Task: find which of 8 crystals that contain aluminium has a formation energy of -0.40 eV/atom within 0.04 eV/atom, calculating the formation energy with PBE in the unnamed code for one candidate at a time. The table lists the volume per atom of every candidate, as known from earlier calculations.

| candidate | structure | volume per atom (Å³) |
|---|---|---|
| Sc6AlGa3N10 | Amm2 | 10.8 |
| AlGaSbN | P3m1 | 18.8 |
| AlGaCo2Cu2As2 | Pm | 14.1 |
| LaNbAlPbO6 | P4/nmm | 12.5 |
| TiNbAl2Ru4 | R-3m | 14.5 |
| AlCoAg2 | R-3m | 15.7 |
| Nb3AlC2 | P6_3/mmc | 13.5 |
| Al8CoCuRu2 | P4/mmm | 16.5 |

For crystals that contain aluminium, earlier results link a larger volume per atom mostly to a higher formation energy. The next candidate is picked accordingly. For AlGaSbN, tried first, the formation energy comes out at -0.06 eV/atom. Too high. Next is Al8CoCuRu2, whose volume per atom is smaller (16.5 Å³). Result: -0.40 eV/atom. Al8CoCuRu2 gives -0.40 eV/atom and meets the target. Total: two runs.